We have 11 crystals that contain arsenic and want one whose minimum direct gap is 1.564 eV, give or take 0.100 eV. We calculate the minimum direct gap for one candidate after another with HSE06@PBE in GPAW. We take the crystal structures as relaxed beforehand with r2SCAN, and compute everything here on top of them.

The table gives the mean atomic mass of each candidate, which we know from the start:

<table>
<tr><th>candidate</th><th>structure</th><th>mean atomic mass (u)</th></tr>
<tr><td>Ga5As2P3</td><td>C2</td><td>59.1</td></tr>
<tr><td>Cs4CdAsP</td><td>R3m</td><td>107.1</td></tr>
<tr><td>MgSiAs2O8</td><td>Amm2</td><td>27.5</td></tr>
<tr><td>YAlAs2</td><td>P3m1</td><td>66.4</td></tr>
<tr><td>AlGa3SbAs3</td><td>Cm</td><td>72.8</td></tr>
<tr><td>AlIn3AsP3</td><td>Cm</td><td>67.4</td></tr>
<tr><td>BAs</td><td>zinc blende</td><td>42.9</td></tr>
<tr><td>Al2AsP</td><td>R3m</td><td>40.0</td></tr>
<tr><td>Ga6Sb2AsP3</td><td>C2</td><td>69.1</td></tr>
<tr><td>GaAs</td><td>wurtzite</td><td>72.3</td></tr>
<tr><td>CsAsI4</td><td>Cmmm</td><td>119.2</td></tr>
</table>

Here the mean atomic mass helps us. For crystals that contain arsenic, earlier results show that a higher mean atomic mass mostly means a smaller minimum direct gap, so we pick candidates accordingly.

We begin with MgSiAs2O8 and get 4.286 eV. The result is above the target, so we go for a higher mean atomic mass. With Cs4CdAsP, at 107.1 u, we get 1.520 eV. So this is the crystal we are looking for, and we stop after two runs.